One candidate at a time, LDA calculations in VASP are used to find which of 14 crystals of space group Pmm2 reaches a minimum direct gap of 2.2 eV, to within 0.1 eV. The table below lists the mean nearest-neighbour distance for each candidate, as obtained in earlier calculations.

```
candidate,mean nearest-neighbour distance (Å)
Be2Cd2SeS3,2.27
Al3B5N8,1.50
Hf3SnO8,2.03
BaZr2PbO6,2.17
Zr3TiO8,2.00
BeCdTeSe,2.40
KLiTa2O6,2.02
Zr3HfO8,2.07
ZrTi2Pb3O9,2.01
AlTlAsP,2.45
Mg2Hg2Te2SeS,2.59
NbPb2BiO6,2.07
AlGa3SbAs3,2.47
KLaTi2O6,2.07
```

The selection was guided by earlier results for crystals of space group Pmm2, according to which those with a larger mean nearest-neighbour distance mostly have a smaller minimum direct gap.

For AlTlAsP, taken first, the minimum direct gap is found to be 0.2 eV. Since the result is too low, ZrTi2Pb3O9 follows, its mean nearest-neighbour distance being smaller at 2.01 Å. It gives 2.2 eV. The crystal sought is therefore this one. No further candidates were examined.